Which biaxial strain in the (001) plane brings the density of SiC (Cm) to 3.046 g/cm³, give or take 0.005 g/cm³? The calculations below, done with MACE-MPA-0 in MACE, settle it. The available runs are at 0, +1, +2 and +3 %, and computing at any other setting was not possible.

At 0 %, the first calculation comes out at 3.077 g/cm³.

Given that stretching a crystal usually lowers its density and that the result is too high, +1 % is next. That run returned 3.045 g/cm³.

Close enough: the result is within tolerance, and two runs were needed in total.